### Setting the mean nearest-neighbour distance of PdPtSiGe (Pm) by pressure

For PdPtSiGe (Pm), I searched for the pressure that gives a mean nearest-neighbour distance of 2.421 Å, within 0.001 Å. The runs used PET-OMAD-S in UPET. The runs are limited to 0, 2.5, 5, 7.5 and 10 GPa.

The first run, at 7.5 GPa, gives 2.427 Å. Right now the value is too high. Since pressure usually brings the atoms closer together, I moved to 10 GPa. The value there is 2.421 Å. That result meets the target within the tolerance. No further runs are needed.